Aim: to find which of 15 crystals that contain titanium has a formation energy of -0.717 eV/atom, within 0.050 eV/atom. The formation energy is calculated with PET-MAD-S 1.6 in UPET, one candidate at a time. Earlier calculations give the following values of volume per atom for the candidates.

| candidate | structure | volume per atom (Å³) |
|---|---|---|
| ZrTi2NbSi6Ge2 | C222 | 15.2 |
| TiNb2N3 | C2/m | 10.3 |
| Hf2TiN3 | Immm | 11.0 |
| Ti2NbN3 | P-3m1 | 9.9 |
| Hf2TiTaNbC5 | Imm2 | 11.5 |
| Zr2TiMoN4 | P2/m | 10.9 |
| TiNbSi2 | P4/mmm | 16.5 |
| ZrTi2WSi8 | Amm2 | 14.6 |
| TiAlMoC | P-3m1 | 13.6 |
| HfTiSe4 | Cmmm | 24.2 |
| Ti3MoSi4 | Pm | 14.5 |
| Ti2TaAl10W3 | P4mm | 15.4 |
| Ti2WSi6 | C222 | 13.6 |
| ZrTi2TaSi4 | Pmmm | 15.7 |
| HfTi3Si4 | Pmmm | 15.2 |

Earlier results for crystals that contain titanium show that those with a larger volume per atom mostly have a higher formation energy. This guides the choice of candidates. The search starts with Zr2TiMoN4, which gives -1.521 eV/atom. This is too low, so a crystal with a larger volume per atom is taken next: ZrTi2TaSi4, with 15.7 Å³. It gives -0.420 eV/atom. Joining the two latest results by a straight line places the target near a volume per atom of 14.4 Å³. Ti3MoSi4, with 14.5 Å³, is the nearest remaining candidate and yields -0.683 eV/atom. That identifies the crystal in question, and the search stops here.